# Search among crystals of three elements for a wanted net spin moment per atom

We searched 9 crystals of three elements for one with a net spin moment per atom of 0.4 μB, within 0.1 μB, calculating the net spin moment per atom of each candidate in turn with TPSS in VASP. Earlier calculations had given the mean nearest-neighbour distance for every candidate. The values were as follows.

| candidate | structure | mean nearest-neighbour distance (Å) |
|---|---|---|
| HfVF6 | Fm-3m | 2.011 |
| MnGaCo2 | Heusler | 2.449 |
| Mn2CoPd | P4/mmm | 2.537 |
| SrRuO3 | cubic perovskite | 2.146 |
| Mg2Mn2N | P4/mmm | 2.197 |
| Mn2Hg2N | Cmmm | 2.315 |
| MnRh2Sn | Heusler | 2.703 |
| MnAlNi2 | Heusler | 2.485 |
| MnNiP | P-62m | 2.249 |

Previous results for crystals of three elements pointed to a larger net spin moment per atom in those with a larger mean nearest-neighbour distance, and this served as the guide for the search. The search began with Mn2CoPd. Its net spin moment per atom was calculated as 2.3 μB. Because the last result was too high, HfVF6, with a smaller mean nearest-neighbour distance of 2.011 Å, was calculated next and gave 0.4 μB. This was the crystal in question, found after two runs.